**A crystal with a chosen minimum direct gap among crystals of space group I4/mmm that contain oxygen**

Among 11 crystals of space group I4/mmm that contain oxygen, we look for a crystal whose minimum direct gap equals 5.205 eV within 0.090 eV. Each candidate is calculated in turn with HSE06@PBE in GPAW 26.7.0. Before these calculations, the crystal structures are relaxed with r2SCAN. The table below lists the mean atomic mass of each candidate, which is known beforehand.

| candidate | mean atomic mass (u) |
|---|---|
| SnO2 | 50.24 |
| KAgO | 54.32 |
| Sr2SnO4 | 51.14 |
| Ba2HfO4 | 73.88 |
| Cs2HgO2 | 99.68 |
| Ca4Bi2O | 84.90 |
| CaO2 | 24.03 |
| Zr2HfO6 | 50.77 |
| Y2MgO4 | 38.02 |
| Na2HgO2 | 55.71 |
| SrO2 | 39.87 |

We rely on earlier results for crystals of space group I4/mmm that contain oxygen, in which a higher mean atomic mass mostly accompanies a smaller minimum direct gap, to select among the candidates. A first calculation for SrO2 gives 4.875 eV. This is too low, so we turn to a crystal with a lower mean atomic mass: Y2MgO4, with 38.02 u, gives 4.972 eV. To bring the value up, we select CaO2, whose mean atomic mass of 24.03 u is lower, and obtain 5.278 eV. This crystal meets the requirement, and no further candidates need checking.